**Finding the strain along [001] under uniaxial stress at which RbKCa2F6 (Fm-3m) reaches a target volume per atom**

The volume per atom of RbKCa2F6 (Fm-3m) should come to 18.200 Å³, within 0.020 Å³. Calculations in UPET 0.3.1 with PET-OMat-S show at which strain along [001] under uniaxial stress this happens. Runs are possible only at 0, +1, +2 and +3 %.

Starting at +3 %, the calculation returns 18.574 Å³. The value so far is too high. Since stretching a crystal usually gives it more volume, the next run uses +1 %. It gives 18.329 Å³. A straight line through the last two runs reaches the target near -0.1 %. The nearest available setting is 0 %, which gives 18.208 Å³. That is within the tolerance. The search ends after three runs.